For Se (C2/m), the pressure was sought at which the lattice parameter b equals 3.8597 Å, within 0.0060 Å. The answer was obtained from PBE calculations in GPAW. Calculations are restricted to the settings 0, 1.5, 3, 4.5 and 6 GPa, and no others can be run.

At 4.5 GPa, the first run gave 3.7644 Å. The run so far gave a value that is too low, and pressure usually shortens the lattice parameters. This points towards 3 GPa, which was run next and gave 3.7928 Å. By a linear estimate through the last two runs, about -0.5 GPa would be needed. At 0 GPa, the nearest setting available, 3.8570 Å was obtained. This lies within the tolerance, and the search was stopped after three runs.